Among 16 crystals of space group P6/mmm, I looked for one with a maximum zone-centre phonon frequency without LO shift of 881 cm⁻¹, within 30 cm⁻¹, calculating the maximum zone-centre phonon frequency without LO shift with LDA in VASP for one candidate at a time.

Earlier calculations provide the mean nearest-neighbour distance for all of the candidates, which I list here.

```
candidate   mean nearest-neighbour distance (Å)
BaPd5                                    2.7381
HfB2                                     2.0228
In2Ni3Au                                 2.5515
SrAu5                                    2.8465
Cs2Zn3N2O                                2.3759
TiCu2                                    2.4261
Cs2Zn3TeN2                               2.3991
BaLi5                                    3.0901
Cu2Mo                                    2.4216
MgB2                                     1.9914
SrGa2                                    2.7534
SrPd5                                    2.7173
Cs2Zn3SeN2                               2.3875
YB2                                      2.1412
AlB2                                     1.9344
NbB2                                     1.9902
```

The search was guided by a trend seen in earlier results for crystals of space group P6/mmm, namely that a larger mean nearest-neighbour distance mostly comes with a lower maximum zone-centre phonon frequency without LO shift. I began with Cs2Zn3N2O, whose maximum zone-centre phonon frequency without LO shift came out as 919 cm⁻¹. The result being too high, the next candidate was Cu2Mo, which has a larger mean nearest-neighbour distance (2.4216 Å). It gave 264 cm⁻¹. To bring the value up, the next crystal needed a smaller mean nearest-neighbour distance. I took Cs2Zn3SeN2, with 2.3875 Å, and the result was 868 cm⁻¹. This crystal is therefore the one sought, found after three runs.